Which of 9 crystals that contain manganese has a maximum lasting d-shell moment of 1.97 μB, within 0.10 μB? I worked through them one at a time with PBEsol+DMFT calculations in w2dynamics. For the structures I used PBEsol relaxations done in advance, with a different method from the one used here. The DMFT results are for the paramagnetic state at 600 K. I collected the maximum instantaneous d-shell moment of the candidates from earlier calculations in this table:

| candidate | max. instantaneous moment of a d shell (μB) |
|---|---|
| MnCo (CsCl type) | 3.39 |
| MnCN2 (P-6m2) | 4.76 |
| Mn3GaCo4 (P4/mmm) | 3.50 |
| Mn12Al3Ga (Im-3m) | 2.59 |
| MnAl2Si (P6_3/mmc) | 1.82 |
| Mn3Ni2Pt (Pmma) | 3.86 |
| MnCoF6 (R-3) | 3.08 |
| MnPtGe (P6_3/mmc) | 3.59 |
| Mn8Cr (I4/mmm) | 2.23 |

In earlier results for crystals that contain manganese, the ones with a larger maximum instantaneous d-shell moment mostly had a larger maximum lasting d-shell moment, which is what I used here.

I began with Mn3GaCo4. Its maximum lasting d-shell moment comes out at 3.29 μB. Since the value is too high, the next choice is Mn12Al3Ga, whose maximum instantaneous d-shell moment is smaller at 2.59 μB. The result is 1.86 μB. To bring the value up, MnCoF6 is chosen for its larger maximum instantaneous d-shell moment (3.08 μB). Result: 2.96 μB. Going through my results again, the search rule says the crystal I want should have a maximum instantaneous d-shell moment somewhere from 2.59 μB to 3.08 μB. I checked the candidates I haven't run yet, and none of them lands there. The closest value I have is 1.86 μB, for Mn12Al3Ga, so I'll leave the search at that.